Here the goal is a minimum direct gap of 0.61 eV for CdPTe3 (C2/m), to within 0.01 eV, by adjusting the biaxial strain in the (001) plane. I did the calculations with PBE+D3(BJ) in VASP. For this I'm restricted to runs at 0, +1.2, +2.4 and +3.6 %.

I started at 0 % and got 0.55 eV. A run at one limit of the range gave a value that is too low. The search can only move inward from there. Next comes +1.2 %, with a result of 0.61 eV. That falls inside the tolerance, and the search took two runs in total.